## Choosing the strain along [001] under uniaxial stress for a target volume per atom in Ni3CuSn2Bi (Cm)

Our goal here: a volume per atom of 17.469 Å³ for Ni3CuSn2Bi (Cm), within 0.005 Å³, by choosing the right strain along [001] under uniaxial stress. All runs are done with PET-OMat-S in UPET 0.3.1. The settings we are able to run are -2, -1, 0, +1 and +2 %, and no others.

We start at 0 % and get 17.519 Å³. It helps to remember that stretching a crystal usually gives it more volume. Our value is too high, so −2 % is the next setting on the right side, and it gives 17.466 Å³. That is close enough to 17.469 Å³, and the search ends after two runs.